### Progress report: searching crystals of space group I4_1/amd for a chosen formation energy

Among 9 crystals of space group I4_1/amd, we want one with a formation energy of -0.79 eV/atom, accepting a deviation of up to 0.10 eV/atom. The candidates are run one by one with PBEsol in VASP.

Below are the values of mean nearest-neighbour distance for all candidates, as obtained in earlier calculations.

| candidate | mean nearest-neighbour distance (Å) |
|---|---|
| EuVSe4 | 2.36 |
| NbBS4 | 2.01 |
| LaVO4 | 1.84 |
| Al2Cu | 2.58 |
| NbAl | 2.76 |
| CaCrO4 | 1.77 |
| ZrSiSe4 | 2.36 |
| SrO2 | 2.11 |
| HfSiO4 | 1.71 |

Earlier results for crystals of space group I4_1/amd show that those with a larger mean nearest-neighbour distance mostly have a higher formation energy. We use this to guide the choice of candidates.

A first run for NbAl yields -0.24 eV/atom. Since the value is too high, we picked Al2Cu, which has a smaller mean nearest-neighbour distance of 2.58 Å. The result is -0.10 eV/atom. Here the rule of thumb fails. Al2Cu moves away from the target, so more than the mean nearest-neighbour distance matters. Since the value is too high, we picked EuVSe4, which has a smaller mean nearest-neighbour distance of 2.36 Å. The result is -0.88 eV/atom. That matches the target of -0.79 eV/atom within the tolerance, and the search ends after three runs.